At what biaxial strain in the (0001) plane does the density of CdS (wurtzite) come to 4.821 g/cm³, within 0.010 g/cm³? Calculations with LDA in VASP answer this. The available settings are limited to 0, +1.5, +3 and +4.5 %.

Our first try is at 0 %, which gives 4.985 g/cm³. Our current value is too high, and stretching a crystal usually lowers its density. The search therefore moves to +1.5 %, which gives 4.912 g/cm³. From a straight line through the previous two runs, the estimate is about +3.4 %. The next run is at +3 %, as near to it as we can get, giving 4.844 g/cm³. That moved toward the target without reaching it. The next run is further on, at +4.5 %, and gives 4.785 g/cm³. Neither +3 % nor +4.5 %, which are neighbours among the settings, gives a result within the tolerance, although the target of 4.821 g/cm³ lies between their results. The closest is +3 %, with 4.844 g/cm³. A straight line between the two points reaches the target at about +3.6 %.